The goal is to find the biaxial strain in the (100) plane at which the volume per atom for NiAu (C2/m) comes to 13.715 Å³, within 0.020 Å³. I ran EAM calculations in LAMMPS 22 Jul 2025 at several settings. Keep in mind that runs are only possible at -3, -2, -1 and 0 %, so the answer has to be one of those settings.

The first run, at -1 %, gives 13.858 Å³. The current value is too high, and stretching a crystal usually gives it more volume. That makes -3 % the sensible next step. It gave 13.550 Å³. A straight line through the last two runs hits the target at about -1.9 %. The nearest setting available is -2 %, which gives 13.703 Å³. This one is inside the tolerance, which ends the search.